Using PBE in SIESTA 5.4.2, we calculate the minimum direct gap of 8 crystals that contain nitrogen one at a time until one lies within 0.06 eV of 1.15 eV. All structures had been relaxed beforehand with PBEsol.

The mean atomic mass needs no new calculation. Its values for all candidates are:

| candidate | structure | mean atomic mass (u) |
|---|---|---|
| AlGa2N3 | I-4m2 | 34.74 |
| Sc6InN7 | R-3m | 34.47 |
| Al2GaBN4 | Pm | 23.82 |
| YInN2 | P3m1 | 57.94 |
| ScInN2 | C2/m | 46.95 |
| InAlN2 | Pmc2_1 | 42.45 |
| Y2Sc2InN5 | I4mm | 45.26 |
| Al2Ga5InN8 | P-42m | 39.34 |

Earlier results for crystals that contain nitrogen show that those with a higher mean atomic mass mostly have a smaller minimum direct gap. This guides the choice of the next candidate.

1. The first candidate is Al2GaBN4. Its minimum direct gap comes out as 3.83 eV.
2. The value is too high. ScInN2, with a higher mean atomic mass of 46.95 u, comes next and gives 1.19 eV.

With this result the target of 1.15 eV is met, and the search among the crystals is complete.